## Target density of Nb3Ru2N5 (R-3m): scan over pressure

Calculations with PET-OMat-S in UPET 0.3.1 were used to find the pressure giving Nb3Ru2N5 (R-3m) a density of 8.82 g/cm³, within 0.02 g/cm³. The set of settings was fixed in advance at 0, 3, 6, 9 and 12 GPa, so runs could be made at these values only.

A first run at 0 GPa gave 8.72 g/cm³. The result up to this point was too low, and pressure raises the density. The search therefore went on with 3 GPa, which gave 8.82 g/cm³. With this the target was reached within the tolerance. The search took two runs in total.